At what share of Ni replaced by Pd does the density of Co2Ni3Si10 (Immm) reach 5.2 g/cm³, within 0.1 g/cm³? Calculations with PBEsol in VASP are used to answer this. Calculations are available only at 0, 33.3, 66.7 and 100 %.

The search begins at 100 %, with a result of 5.5 g/cm³.

Settings on only one side remain after the first run, at an extreme setting, returned a value that is too high. Running 66.7 % next gives 5.4 g/cm³.

A straight line through the last two runs reaches the target at about 0 %. The nearest available setting is 0 %, which gives 5.0 g/cm³.

A straight line through the two latest runs meets the target at roughly 33 %. The next run is therefore at 33.3 %, the nearest available setting, giving 5.2 g/cm³.

The result lies within the tolerance, so the search stops here.